# Si3GeO8 (P3): setting the mean nearest-neighbour distance by share of Si replaced by Sn

The question is which share of Si replaced by Sn brings the mean nearest-neighbour distance of Si3GeO8 (P3) to 1.713 Å, within 0.008 Å. Calculations with MACE-MPA-0+D3(BJ) in MACE answer it. The set of possible settings is limited to 0, 33.3, 66.7 and 100 %.

At 66.7 %, the first result is 1.730 Å. Too high. A probe at 33.3 % is needed to find the direction. It yields 1.688 Å. Settings 33.3 % and 66.7 % are neighbours. Their results enclose 1.713 Å. Neither is within the tolerance. The nearest result belongs to 66.7 %: 1.730 Å. A linear estimate gives about 53 %.